For Hg6Si2O7 (C2/m), the question is which strain along [100] under uniaxial stress yields a uniaxial stress of 2.2 GPa, within 0.2 GPa. The answer is sought through PBE+D3(BJ) calculations performed with VASP. The runs were restricted to -1.6, -0.8, +0.8 and +1.6 %, and no other settings can be evaluated.

A first calculation is made at −1.6 %, with the result −2.1 GPa.

At this stage the result is too low. It is known that more stretching needs more tensile stress. The search therefore moves to −0.8 %, where the value is −1.1 GPa.

From the last two runs, a linear estimate puts the target at approximately +1.84 %. The nearest setting that can be used is +1.6 %, which gives 2.3 GPa.

With this result inside the tolerance, the search stops.